The task is to find, among 9 crystals of space group Pmm2 that contain selenium, a crystal with a minimum direct gap of 0.48 eV, within 0.02 eV. We calculate the minimum direct gap for one candidate after another, with PBE in the unnamed code. The following table gives the mean nearest-neighbour distance for each candidate, as obtained in earlier calculations.

```
candidate    mean nearest-neighbour distance (Å)
ZnCdSeS                                    2.462
Mg2CdHgSe4                                 2.623
Hf3TiSe8                                   2.567
Zr3HfSe8                                   2.689
MgZn2Se3                                   2.502
Zn2Cd2TeSe3                                2.569
NaLiSb2Se4                                 2.777
Pb4Te2SeS                                  3.086
Cd4SeS3                                    2.580
```

For crystals of space group Pmm2 that contain selenium, earlier results suggest a simple trend: the mean nearest-neighbour distance and the minimum direct gap tend to move in opposite directions, so a larger mean nearest-neighbour distance mostly means a smaller minimum direct gap. We let this trend guide the search. We start the search with Mg2CdHgSe4 and obtain 0.93 eV. That lies above the target, so we look for a larger mean nearest-neighbour distance. The choice is Zr3HfSe8, whose mean nearest-neighbour distance is 2.689 Å, and the result is 0.47 eV. This crystal is the one we were looking for, so the search ends here.